**Searching over the shear strain between [100] and [001] for a wanted mean nearest-neighbour distance of Si2GeC (Pmm2)**

For Si2GeC (Pmm2), we want to find the shear strain between [100] and [001] at which the mean nearest-neighbour distance comes to 2.086 Å, within 0.001 Å. We answer this with calculations using PBE in Quantum ESPRESSO 7.5. Before we look for an answer, keep in mind that calculations can only be run at a fixed set of settings, namely 0, +2.25, +4.5 and +6.75 %.

Our first calculation is at 0 %, and the result is 2.096 Å. A value that is too high at an extreme setting narrows the search a good deal: only the settings on one side are left. Following this, we move on to +2.25 %. The calculation gives 2.090 Å.

The last two runs define a straight line, and that line reaches the target near +3.7 %. The closest setting on offer is +4.5 %. It gives 2.086 Å. Because this is within the tolerance, the search is finished after three runs.